**Finding a set ionisation energy among films that contain caesium**

Which of 10 films that contain caesium has an ionisation energy of 9.1 eV, within 0.3 eV? Runs with HSE06@PBE in GPAW test one candidate at a time. The structures used here come from a relaxation with PBEsol. That step came first. Known values of band gap from earlier calculations are given in the table for each candidate.

| candidate | crystal structure | film | band gap (eV) |
|---|---|---|---|
| Cs2PtH6(110) | Fm-3m | 12.5 Å | 4.74 |
| Cs2ZrI6(111) | Fm-3m | 13.3 Å | 3.08 |
| Cs2SnCl6(110) | Fm-3m | 11.0 Å | 4.07 |
| CsBrF6(11-20) | R-3 | 8.0 Å | 5.24 |
| CsKPtC2(11-20) | – | 10 Å, Cs at the surface | 1.71 |
| Cs2SnF6(11-20) | P-3m1 | 12.6 Å | 7.54 |
| CsHgSe(001) | – | 7 Å, Cs at the surface | 1.59 |
| CsKCl2(110) | – | 9 Å, Cs at the surface | 5.07 |
| CsInTe3(010) | P2_1/c | 6.6 Å | 2.42 |
| CsSbO2(001) | C2/c | 9.4 Å | 3.49 |

For films that contain caesium, earlier results link band gap and ionisation energy. A larger band gap mostly comes with a higher ionisation energy. The choice below follows this.

Run 1 is for Cs2SnCl6(110). It gives 8.2 eV.

Below the target. Next candidate: Cs2PtH6(110), with a larger band gap of 4.74 eV. Result: 5.9 eV.

This step went away from the target, although the rule of thumb said otherwise. So the band gap does not explain everything. Cs2PtH6(110) is set aside, and the search continues. Since the value falls short of the target, the search moves to a larger band gap and takes Cs2SnF6(11-20) (7.54 eV). Its result is 9.8 eV.

Above the target. Next candidate: CsBrF6(11-20), with a smaller band gap of 5.24 eV. Result: 9.2 eV.

This crystal meets the target. The search is complete.